## Target in-plane stress for Zn2SiGeN4 (Pc): search over biaxial strain in the (001) plane

The biaxial strain in the (001) plane is sought at which Zn2SiGeN4 (Pc) has an in-plane stress of −3.1 GPa, to within 0.7 GPa. The in-plane stress is calculated with MACE-MPA-0 using MACE 0.3.16. Calculations are available only at the following settings: -2, -1, +1 and +2 %.

Starting at +2 %, the calculation returns 6.8 GPa.

It is known that more stretching needs more tensile stress. As the value was too high, the search moved to −1 %, and the result was −3.5 GPa. This lies within the tolerance of the target value, and the search ends here.